Which of 16 crystals that contain cadmium has a volume per atom of 28.6 Å³, within 0.7 Å³? To answer this, we calculate the volume per atom with PET-OMat-S in UPET, one candidate at a time.

The table below gives the known mean atomic mass of each candidate.

\begin{tabular}{lr}
\hline
candidate & mean atomic mass (u) \\
\hline
Mg3Zn2Cd3S8 (C2/m) & 49.84 \\
CdRh2Sn (Heusler) & 109.23 \\
CaCdF4 (P4/mmm) & 38.08 \\
MgZn3Cd2O6 (Cm) & 45.10 \\
Cd4TeSe2S (Pmm2) & 95.91 \\
BeCd2Te3 (P3m1) & 102.77 \\
MgCd5SeS5 (P31m) & 68.80 \\
Be4CdTeS4 (R3m) & 40.43 \\
ZnBe2CdSe4 (Cm) & 63.96 \\
Cd5Te4S (R3m) & 110.45 \\
Al9CdFeMo (P-6m2) & 42.25 \\
GaInCdSe4 (I-4) & 87.55 \\
In2CdSnAs4 (I-42m) & 95.06 \\
CdP4 (P4\_12\_12) & 47.26 \\
Zn2Cd6Se5S3 (Cm) & 81.02 \\
CdAg2SnTe3S (P1) & 107.71 \\
\hline
\end{tabular}

In earlier results for crystals that contain cadmium, the mean atomic mass and the volume per atom have mostly risen together, so that a higher mean atomic mass usually means a larger volume per atom. We follow this pattern when choosing the next candidate.

For the first candidate, CdP4, the volume per atom is 21.0 Å³. That is too low, so the next candidate should have a higher mean atomic mass: Zn2Cd6Se5S3, at 81.02 u. It gives 26.9 Å³. A straight line through the last two results puts the target at a mean atomic mass of about 90.75 u. Of the remaining candidates, GaInCdSe4 comes nearest, with 87.55 u, and gives 28.5 Å³. This matches the target within the tolerance, so this crystal is the one we were looking for.